# Finding the strain along [100] under uniaxial stress that gives LaLuO3 (C2/m) a target volume per atom

I searched for the strain along [100] under uniaxial stress that gives LaLuO3 (C2/m) a volume per atom of 14.707 Å³, accepting a deviation of 0.007 Å³. All runs used r2SCAN with VASP. It should be said that the calculations are restricted to -1, 0, +1 and +2 %.

At 0 %, the calculation gives 14.727 Å³.

Because stretching a crystal usually gives it more volume, and the current value is too high, the appropriate next step is −1 %. The run there gives 14.693 Å³.

The search ends without a suitable setting. The target of 14.707 Å³ lies between the results for −1 % and 0 %, which are neighbouring settings, but neither result falls within the tolerance. The closer of the two is −1 %, with 14.693 Å³. A linear interpolation between the two results reaches the target at roughly −0.6 %.